For SiGe (zinc blende), the goal is a minimum direct gap of 1.560 eV within 0.030 eV, and r2SCANh calculations in the unnamed plane-wave code are used to find the thickness of a hydrogen-capped film with (110) faces that achieves it. The calculations start from structures that had already been relaxed with PBE. Runs were possible at 5.9, 9.9, 13.9 and 17.8 Å and at no other settings, which limits the question to these points.

At 9.9 Å, the initial run gives 1.806 eV. The result lies above the target, and with only one run the direction is unknown, so a second run follows at 17.8 Å, giving 1.562 eV. The result falls within the tolerance, which ends the search after two runs.